Target: a basal-plane product of resistivity and mean free path of 8.173 ×10⁻¹⁶ Ω m² for TiAl (P4/mmm), within 0.020 ×10⁻¹⁶ Ω m². Calculations with PBE in GPAW 26.7.0 search over pressure. Runs can be made at 0, 1.5, 3 and 6 GPa and at no other settings.

A first calculation at 1.5 GPa yields 8.264 ×10⁻¹⁶ Ω m².

One run cannot tell which way lowers the value. A run at 3 GPa gives 8.175 ×10⁻¹⁶ Ω m².

This is within tolerance of the target, 8.173 ×10⁻¹⁶ Ω m², and the search ends after two runs.